### Finding a crystal with the wanted band gap among crystals that contain sulfur

This search covers 9 crystals that contain sulfur. The goal is a band gap of 0.9 eV within 0.1 eV, and we calculate candidates one at a time using HSE06@PBE in GPAW. The geometries come from an earlier relaxation with PBEsol.

The following table gives the known mean atomic mass of each candidate.

| candidate | mean atomic mass (u) |
|---|---|
| La3Y3TaNbS14 (P1) | 64 |
| MgBeHg2S4 (P3m1) | 70 |
| Si2SnS3O3 (P1) | 35 |
| Mg2SO (P4/mmm) | 24 |
| Zn6Cd2Se3S5 (P3m1) | 63 |
| HfSnS4 (I-4) | 71 |
| Pb2TeS (C2/m) | 144 |
| Ag2GePbS4 (I-4) | 78 |
| YNbSN2 (P-6m2) | 48 |

Among crystals that contain sulfur, a higher mean atomic mass has mostly gone with a smaller band gap in earlier results. We use that to guide the choice. Our first calculation is for La3Y3TaNbS14 and gives 2.1 eV. The result is too high, so the next mean atomic mass should be higher. Ag2GePbS4 has 78 u. It gives 1.7 eV. The value lies above the target, and Pb2TeS, whose mean atomic mass of 144 u is higher, is tried next. The result is 0.8 eV. This crystal meets the requirement, which finishes the search after three runs.